## Identifying a crystal with a given elastic constant C33 among crystals of space group I-4m2

For 10 crystals of space group I-4m2, the elastic constant C33 is computed candidate by candidate with MACE-MPA-0 in MACE 0.3.16 until one reaches 57 GPa within 10 GPa. Earlier calculations give the formation energy of each candidate:

| candidate | formation energy (eV/atom) |
|---|---|
| In3Sb2P | -0.13 |
| TaNbAl2O8 | -2.91 |
| SmFeNiSn2 | -0.29 |
| TaNbGa2O8 | -2.41 |
| In2CuSbSe2 | -0.31 |
| HfSiGeSnO8 | -2.50 |
| SrFePdGe2 | -0.48 |
| TaAl2Ni | -0.24 |
| TaNbB2O8 | -2.75 |
| HfNbGe2O8 | -2.46 |

Candidates are ordered using a trend found earlier for crystals of space group I-4m2, in which a higher formation energy mostly goes with a lower elastic constant C33.

The search starts with HfNbGe2O8: 414 GPa. The next candidate, In3Sb2P, has a higher formation energy of -0.13 eV/atom, chosen because the last result was too high. Its result is 60 GPa. The crystal therefore matches the target of 57 GPa within tolerance, after two runs.